Finding a target defect formation energy within point defects in crystals that contain lithium

Goal: a defect formation energy of 0.93 eV, with a tolerance of 0.07 eV. Candidates: 12 point defects in crystals that contain lithium. Method: PBEsol in SIESTA, one crystal per run. Candidates and their maximum shift of a host atom, from earlier calculations:

| candidate | crystal structure | defect | max. shift of a host atom (Å) |
|---|---|---|---|
| Li5PCl2 | P2/m | Li vacancy (site 1 of 5), cell of 31 atoms | 0.35 |
| LiAlW2O8 | P2 | W interstitial, cell of 25 atoms | 2.71 |
| Li2AuGe | F-43m | Au-on-Li antisite (next to 4 Ge and 4 Li), cell of 32 atoms | 0.06 |
| LiO | P-62m | O vacancy (site 1 of 2), cell of 35 atoms | 0.32 |
| Li2O | R-3m | Li vacancy, +1.6% biaxial strain in the (111) plane, cell of 23 atoms | 0.21 |
| Li3Bi | Fm-3m | Bi vacancy, cell of 31 atoms | 0.16 |
| Li3Ag | Fm-3m | Li-on-Ag antisite, cell of 32 atoms | 0.07 |
| Li5Tl2 | R-3m | Li vacancy (site 2 of 3), cell of 27 atoms | 0.20 |
| LiInO | P4/mmm | O vacancy, −1.5% biaxial strain in the (001) plane, cell of 23 atoms | 0.18 |
| LiZn2Au | Heusler | Au-on-Li antisite, cell of 32 atoms | 0.05 |
| Li3Sb | Cu3Au type | Li vacancy (site 1 of 2), cell of 31 atoms | 0.09 |
| Li5BrCl4 | Immm | Cl interstitial, cell of 31 atoms | 1.28 |

For point defects in crystals that contain lithium, a larger maximum shift of a host atom has mostly come with a higher defect formation energy in earlier results, and the choice uses this.

Starting with the O vacancy in LiInO gives 1.98 eV. Above target, so the Au-on-Li antisite in LiZn2Au is chosen for its smaller maximum shift of a host atom of 0.05 Å. It yields 0.58 eV. To bring the value up, the next candidate has a larger maximum shift of a host atom: the Bi vacancy in Li3Bi (0.16 Å). It returns 0.87 eV. This is the crystal that was looked for.